Search over 10 crystals that contain magnesium for an effective electron mass of 0.65 mₑ within 0.02 mₑ. Method: mBJ in VASP, one candidate per run. The geometries come from an earlier relaxation with PBEsol.

The table lists the band gap of every candidate, as known from earlier calculations.

| candidate | structure | band gap (eV) |
|---|---|---|
| KNaMgF4 | I4mm | 10.7 |
| BaMg2Sb2 | P-3m1 | 1.3 |
| Mg4TeSeS2 | P3m1 | 2.7 |
| Mg3Zn3W2N8 | Pm | 3.8 |
| MgSO4 | Cmcm | 8.4 |
| Mg3HfSn2O9 | P4/mmm | 3.0 |
| MgZn3Hg2Te6 | Cm | 1.3 |
| Mg2HgTe3 | P3m1 | 1.2 |
| Mg2TeSe | R-3m | 1.2 |
| Mg2ZnO3 | I4/mmm | 4.2 |

Guide: for crystals that contain magnesium, earlier results show a larger effective electron mass mostly where the band gap is larger.

1. Mg3HfSn2O9 comes first and yields 0.36 mₑ.
2. Below the target, so a larger band gap is needed: Mg2ZnO3, at 4.2 eV, gives 0.39 mₑ.
3. The result is too low. MgSO4, with the larger band gap of 8.4 eV, follows and gives 0.57 mₑ.
4. By a straight line through the last two results, the target lies at a band gap of about 10.3 eV, so KNaMgF4 (10.7 eV) is next: 0.65 mₑ.

This is the crystal sought. The search took four runs.